The biaxial strain in the (010) plane is to be found at which Si6GeC (Pm) has a density of 2.99 g/cm³, within 0.01 g/cm³. Calculations are done with PBEsol in VASP. Only the settings 0, +1, +2 and +3 % can be used for runs.

The search begins at +3 %, which gives 2.88 g/cm³. The value so far is too low. Since stretching a crystal usually lowers its density, +2 % was run next. It gave 2.92 g/cm³. A linear estimate from the last two runs puts the target near +0.2 %. The closest setting available is 0 %, which gives 2.99 g/cm³. This is close enough to the target. The search was completed in three runs.